## Looking through crystals that contain aluminium for a crystal with a given band gap

Using the unnamed code with HSE06, we go through 12 crystals that contain aluminium, one at a time, to find a band gap of 0.9 eV within 0.2 eV. Before these calculations, all structures had been relaxed with PBE.

For every candidate, the mean atomic mass is already known and listed here.

| candidate | structure | mean atomic mass (u) |
|---|---|---|
| LuYAl2O6 | P4/mmm | 41.38 |
| NbAlPb2O6 | Pmm2 | 63.03 |
| AlGaInAs3 | P3m1 | 72.72 |
| GaAlAs2 | P-4m2 | 61.64 |
| BaHfAl2O6 | P4/mmm | 46.58 |
| ScAl2GaO6 | P-3m1 | 26.46 |
| AlInCu2O4 | P3m1 | 41.61 |
| Al2In6PN7 | Cm | 54.49 |
| AlSbO3 | cubic perovskite | 39.35 |
| GaAlN2 | R-3m | 31.18 |
| Y2Al3BN6 | P3m1 | 29.47 |
| ScAlIn2N4 | P2/m | 44.70 |

Among crystals that contain aluminium, a higher mean atomic mass has mostly gone with a smaller band gap in earlier results, which helps us decide what to try. We start with GaAlN2, whose band gap comes out as 3.5 eV. With the result above the target, the next choice is GaAlAs2, which has a higher mean atomic mass of 61.64 u. Its result is 1.7 eV. Too high. We move to AlGaInAs3, whose mean atomic mass is higher at 72.72 u, and get 0.8 eV. That lies close enough to 0.9 eV, so this is the crystal the search was meant to find.